To find which of 16 crystals that contain oxygen reaches a density of 4.53 g/cm³ (within 0.20 g/cm³), I ran PET-MAD-S 1.6 in UPET on one candidate after another. For each candidate I already had the mean atomic mass, shown in this table.

| candidate | mean atomic mass (u) |
|---|---|
| AlHO2 (Pa-3) | 15 |
| YGaH2O4 (Pm) | 28 |
| W2MoS3O6 (Cmmm) | 55 |
| VO (rock salt) | 33 |
| Mg5ZnO6 (C2/m) | 24 |
| TaInO4 (P2/c) | 60 |
| PbZrO3 (Amm2) | 69 |
| Y2Ge2O7 (Fd-3m) | 40 |
| LiNbO3 (P2_1/c) | 30 |
| Re3MoO12 (P4/mmm) | 53 |
| InHO2 (Pmn2_1) | 37 |
| VInS2O2 (Cmmm) | 44 |
| SrSnB2O6 (R-3) | 32 |
| Sb2O3 (Fdd2) | 58 |
| Pb2Sb2O7 (Fd-3m) | 70 |
| TeSO6 (R-3) | 32 |

For crystals that contain oxygen, earlier results show that those with a higher mean atomic mass mostly have a higher density, so I used that to guide the choice.

1. I started with LiNbO3, which gives 4.11 g/cm³.
2. That is too low. The next candidate has a higher mean atomic mass. It is VO, at 33 u, and it gives 6.16 g/cm³.
3. This is too high, so a crystal with a lower mean atomic mass is next: SrSnB2O6, with 32 u. It gives 4.52 g/cm³.

That matches 4.53 g/cm³, so this is the crystal I was after, found in three runs.